Which biaxial strain in the (111) plane brings the density of GaAs (zinc blende) to 5.43 g/cm³? We accept results within 0.02 g/cm³. Each run is done with Quantum ESPRESSO 7.5 at the PBEsol level. Only the settings -4.5, -3, -1.5 and 0 % are available for runs.

The first run, at 0 %, gives 5.29 g/cm³. So far the result is too low. From physics, stretching a crystal usually lowers its density. The next setting is chosen on the side this points to. -1.5 % gives 5.42 g/cm³. This matches 5.43 g/cm³ within the tolerance. No further runs are needed.